At which pressure does the change in volume per atom of AlAu2 (I4/mmm) reach -5.569 %, within 0.400 %? This section answers the question with PBEsol calculations in the unnamed code. Calculations are available only at 4, 8, 12 and 16 GPa.

The first run, at 16 GPa, gives -8.009 %. A value that is too low at the extreme setting of the range leaves only one direction open. The search continued with 12 GPa and obtained -6.345 %. The result approached the target but did not reach it. A further step to 8 GPa gives -4.494 %. Between 8 GPa and 12 GPa no further setting is available, and neither of their results lies within the tolerance of the target value. The target, -5.569 %, would be reached at about 10.3 GPa on a straight line between them. The closest result is that of 12 GPa, -6.345 %.